### Finding a target shear modulus among crystals that contain calcium

Question: which of 11 crystals that contain calcium has a shear modulus of 88.47 GPa, within 3.00 GPa? The shear modulus is calculated with PBEsol in the unnamed code, one candidate at a time.

Each candidate has a known formation energy from earlier work. The values are these:

| candidate | structure | formation energy (eV/atom) |
|---|---|---|
| CaMg2ZnCd2S6 | Cm | −1.119 |
| Sr2Ca2Bi2O | Imm2 | −1.539 |
| CaCu2SiSeS3 | Cm | −0.845 |
| CaMg5GeSnO2 | Amm2 | −1.188 |
| Ca3GeS | Imma | −1.133 |
| Ca3NbO4 | Pm-3m | −2.548 |
| Ca3Ag3AsP2 | P3 | −0.813 |
| Ca3TaO4 | Pm-3m | −2.448 |
| Ca2GaOsO6 | Fm-3m | −2.019 |
| SrCaCu2P2 | P-3m1 | −0.880 |
| CaCuBi | P6_3mc | −0.501 |

The choice rests on earlier results for crystals that contain calcium. In these, the shear modulus mostly falls as the formation energy rises.

The search begins with CaCuBi, whose shear modulus is 34.76 GPa.

The result is below the target. So the next pick is Ca2GaOsO6, with a lower formation energy of −2.019 eV/atom. It gives 81.41 GPa.

By a linear estimate the target lies at a formation energy near −2.249 eV/atom. Among those left, Ca3TaO4 is closest (−2.448 eV/atom). Its result: 89.88 GPa.

The tolerance is met, so this is the crystal we wanted.